## Searching point defects in crystals that contain indium for a given change in volume per atom

Among 10 point defects in crystals that contain indium, we look for one with a change in volume per atom within 0.2 % of 1.1 %. Calculations with rev-vdW-DF2 in CP2K are run for one candidate at a time. The table below lists the distance to the site's neighbours of every candidate, taken from earlier calculations.

| candidate | crystal structure | defect | mean distance to neighbours (Å) |
|---|---|---|---|
| RbIn6Ag4 | P-6m2 | 25% Hg | 3.055 |
| ScInTe3 | Cmc2_1 | As-doped, cell of 30 atoms | 2.659 |
| In4SbP3 | P-43m | Ge-doped, cell of 32 atoms | 2.610 |
| InAs | zinc blende | 12.5% Pb | 2.800 |
| InSe | R3m | Lu-doped, cell of 28 atoms | 2.763 |
| Ga2In3Sb5 | Cm | Si-doped, cell of 30 atoms | 2.683 |
| Al3In2As5 | Imm2 | Sn-doped, cell of 30 atoms | 2.714 |
| Al3In | I4/mmm | Sn-doped, cell of 32 atoms | 3.150 |
| Al2In4Sb3P3 | Cm | 16.7% Ge | 2.755 |
| AlGaInAs3 | Imm2 | 6.67% Se | 2.675 |

Earlier results for point defects in crystals that contain indium show that those with a larger distance to the site's neighbours mostly have a larger change in volume per atom. This guides the choice.

Our first choice is Ge-doped In4SbP3, and its change in volume per atom is -1.3 %. Since the value is too low, we choose Lu-doped InSe, whose distance to the site's neighbours is larger, at 2.763 Å. Its result is 1.1 %. So Lu-doped InSe is the crystal we were looking for. Its value of 1.1 % meets the target after two runs.